This search looks for the biaxial strain in the (111) plane that brings the minimum optical phonon frequency of BaSnO3 (cubic perovskite) to 115.29 cm⁻¹ within 0.50 cm⁻¹, using the unnamed code with PBEsol. The set of settings that can be run is fixed to -3, -2, -1 and 0 %.

We start at 0 % and get 121.17 cm⁻¹. With the first run at the end of the range already too high, every remaining candidate lies on one side. The workflow picks -2 % and obtains 114.94 cm⁻¹. The result falls within the tolerance, which completes the search. For exactly 115.29 cm⁻¹, interpolation between the runs gives a setting of roughly -1.89 %.